### ZrNbN2 (P4/mmm): tuning the density through the strain along [110] under uniaxial stress

The target is a density of 7.638 g/cm³ for ZrNbN2 (P4/mmm), with a tolerance of 0.009 g/cm³. The setting to be varied is the strain along [110] under uniaxial stress. All runs use PET-OMat-S in UPET 0.3.1. Runs are possible at -3, -2, -1 and 0 %, and at no other setting.

The first run, at 0 %, gives 7.612 g/cm³.

So far the result is too low. It is known that stretching a crystal usually lowers its density. The search therefore moves to -1 %. The value there is 7.659 g/cm³.

No available setting meets the target. The results for -1 % and 0 % enclose 7.638 g/cm³, yet both fall outside the tolerance. Of these, -1 % comes nearest, with 7.659 g/cm³. Linear interpolation places the target at about -0.6 %.